This search uses PBE+D3(BJ) in VASP to find the pressure at which TaMoP2Cl2 (P-6m2) reaches a lattice parameter c of 12.20 Å within 0.02 Å. Keep in mind that the search is limited to the settings 0, 1, 2 and 4 GPa, because runs can only be carried out at these.

Our first calculation is at 2 GPa. The result is 12.36 Å. The result so far is too high. Since pressure usually shortens the lattice parameters, the next setting should lie on the side that corrects this, so we ran 4 GPa, which gave 12.20 Å. This meets the target within the tolerance, and the search stops here. All together, two runs were made.